### Finding the pressure that gives LaYGa2O6 (R32) a set minimum direct gap

Using PBE in Quantum ESPRESSO, we searched for the pressure giving a minimum direct gap of 3.88 eV for LaYGa2O6 (R32), to within 0.04 eV. Only the settings 0, 5, 10 and 15 GPa were accessible to the calculations.

The first run, at 0 GPa, gave 3.57 eV. Because the first run, at an extreme setting, already gave a value that was too low, the search could only move in one direction. 10 GPa came next and gave 4.15 eV.

Following a straight line through the previous two runs to about 5.3 GPa, we ran at the nearest setting, 5 GPa, and obtained 3.87 eV. The value was within the tolerance, which ended the search.